**Matching a required formation energy within crystals that contain tellurium**

This memo records a search among 11 crystals that contain tellurium for a formation energy of -2.03 eV/atom within 0.07 eV/atom, calculating one candidate at a time with PBE in VASP 6.6.1. Known mean atomic mass for all candidates:

```
candidate	structure	mean atomic mass (u)
FeNiTeSe	P-6m2	80.28
NaTe2O6	Fd-3m	41.58
Cd3TeSeS	Imm2	95.98
CrGeTe2	P-3m1	94.96
Zn3PbTe4	P3m1	114.22
Hg4Te2SeS	Pm	146.07
ZrTeO4F2	Pmmm	40.10
SnTe	WC type	123.16
Zn4HgTeSe4	Imm2	90.56
Sr2Zr2Te3O3	Pmmm	78.85
Cd3Hg3Te2SeS3	P31m	114.11
```

The choice of candidate follows a trend seen in earlier results for crystals that contain tellurium. There, a higher mean atomic mass mostly comes with a higher formation energy.

The first candidate is Cd3Hg3Te2SeS3, with a formation energy of -0.34 eV/atom. Since the value exceeds the target, ZrTeO4F2 is chosen next for its lower mean atomic mass of 40.10 u. Result: -2.00 eV/atom. This crystal is the one sought. The search is complete.